This entry determines, by calculations with PBEsol in Quantum ESPRESSO, the biaxial strain in the (001) plane that brings the elastic constant C11 of SiGe2C (P-4m2) to 186.9 GPa within 2.0 GPa. Calculations are available at the following settings only: -3, -1.5, 0, +1.5 and +3 %.

The initial run is made at 0 % and gives 200.3 GPa. The result lies above the target. To learn which way to go, a second calculation is made at +1.5 %, giving 187.7 GPa. That result lies within the tolerance, and the search is complete.